Tuning the shortest interatomic distance of Mg (hcp) by pressure

Target: shortest interatomic distance of Mg (hcp) equal to 3.177 Å, within 0.003 Å. The pressure needed is found from PBE calculations in the unnamed code. No settings other than -2, -1, 0, 0.3, 0.7, 1.5, 3, 5, 7.5 and 10 GPa can be run.

The search begins at -2 GPa, which gives 3.252 Å. Result so far: too high. It is known that pressure usually brings the atoms closer together. Accordingly, 0.7 GPa was run next and gave 3.167 Å. The last two runs, joined by a straight line, put the target near 0.38 GPa. At 0.3 GPa, the nearest available setting, 3.178 Å is obtained. The value is within the tolerance, and the search was stopped here, after three runs.